**Crystals of space group R-3m and their bulk moduli: finding the one we needed**

Here the task was to find, among 8 crystals of space group R-3m, a crystal with a bulk modulus of 58.32 GPa (tolerance 5.00 GPa). We worked through them one by one with r2SCAN calculations in GPAW 26.7.0. Earlier calculations had already given us the volume per atom of all the candidates. They are listed here.

| candidate | volume per atom (Å³) |
|---|---|
| Pb2SeS | 27.9 |
| ReB3 | 9.0 |
| GaP | 20.6 |
| LaTlS2 | 29.4 |
| ZrHf | 22.9 |
| YZn | 25.1 |
| AlPt | 14.9 |
| HfZn3Ga3 | 17.8 |

Among crystals of space group R-3m, earlier results showed a larger volume per atom mostly going with a lower bulk modulus, and that guided which candidate we picked. We picked HfZn3Ga3 to start with, and it came out at 89.98 GPa. It was too high, so we went for a crystal with a larger volume per atom. That was GaP, at 20.6 Å³, and it came out at 82.16 GPa. The linear estimate from the last two results gave a volume per atom of about 29.1 Å³ for the target. Nearest among the rest was LaTlS2, at 29.4 Å³, with a result of 43.98 GPa. Going by a straight line through the two latest results, we wanted a volume per atom near 26.1 Å³. That pointed to YZn, with 25.1 Å³, which gave 55.37 GPa. This was the crystal we wanted, so we stopped there.